Let's find, for Cu2O (Pn-3m), the share of O replaced by Se at which the lattice parameter a is 4.66 Å, allowing 0.04 Å either way. The calculations are done with PBEsol in the unnamed plane-wave code. Here the choice is fixed in advance: a run is possible at 0, 25, 50 and 75 % and at no other setting.

The first run, at 75 %, gives 4.93 Å.

Look at where we started: an end of the range, and the value was already too high. Only one direction is left, so we go to 50 %, which gives 4.67 Å. Here the result is inside the tolerance, and the search is done after two runs.